Finding the biaxial strain in the (111) plane that gives TiRuTe (half-Heusler) a chosen minimum direct gap

For TiRuTe (half-Heusler), which biaxial strain in the (111) plane gives a minimum direct gap of 1.408 eV? Within 0.030 eV is close enough. Calculations with rSCAN in VASP 6.6.1 will tell. Calculations can be run at 0, +1.5, +3 and +4.5 %, and at no other setting.

Run one, at +3 %, returns 1.228 eV. This falls short of the target. One result alone does not show the direction, so the next run is at +1.5 %. It returns 1.416 eV. That lies within the tolerance. The search is complete after two runs. For a more precise answer, interpolate between the runs. Exactly 1.408 eV corresponds to about +1.56 %.